This entry records a search for the biaxial strain in the (0001) plane at which GaAlSb2 (R3m) has a density of 5.137 g/cm³, to within 0.010 g/cm³. All runs use LDA in VASP. Only the settings -3, -2, -1 and 0 % were available for the calculations.

Starting at 0 %, the calculation yielded 4.989 g/cm³. Since the value so far is too low and stretching a crystal usually lowers its density, the search continued with -1 %. This run gave 5.062 g/cm³. A linear estimate from the last two results places the target near -2.0 %. The run at -2 %, the closest setting available, gave 5.137 g/cm³. This result falls within the accepted tolerance around the target of 5.137 g/cm³. No further setting was tested.

The table below records each of these runs in the sequence in which it was performed.

```
strain (%),density (g/cm³)
0,4.989
-1,5.062
-2,5.137
```